This section looks for a volume per atom of 12.520 Å³, within 0.600 Å³, among 13 crystals of space group Pnma. We compute the volume per atom of each candidate separately, with r2SCAN+rVV10 in the unnamed plane-wave code. Each candidate is listed below with its known mean atomic mass.

<table>
<tr><th>candidate</th><th>mean atomic mass (u)</th></tr>
<tr><td>TiPtSi</td><td>90.3</td></tr>
<tr><td>NiSi</td><td>43.4</td></tr>
<tr><td>SnSO4</td><td>35.8</td></tr>
<tr><td>AsPO4</td><td>28.3</td></tr>
<tr><td>MoO3</td><td>36.0</td></tr>
<tr><td>SnS</td><td>75.4</td></tr>
<tr><td>SnSe</td><td>98.8</td></tr>
<tr><td>CS2</td><td>25.4</td></tr>
<tr><td>GeSe</td><td>75.8</td></tr>
<tr><td>Ga2Se3</td><td>75.3</td></tr>
<tr><td>Sc2Se3</td><td>65.4</td></tr>
<tr><td>SnO</td><td>67.4</td></tr>
<tr><td>SnTe</td><td>123.2</td></tr>
</table>

The choice follows a trend seen in earlier results for crystals of space group Pnma. Those with a higher mean atomic mass mostly have a larger volume per atom.

The search begins with SnSe, which gives a volume per atom of 27.300 Å³.

Since the result is too high, SnSO4 comes next. Its mean atomic mass of 35.8 u is lower. The calculation gives 13.804 Å³.

By a straight line through the last two results, the target needs a mean atomic mass of about 29.8 u. We pick AsPO4, whose mean atomic mass of 28.3 u is closest. It gives 12.393 Å³.

This meets the target of 12.520 Å³, so the search ends here.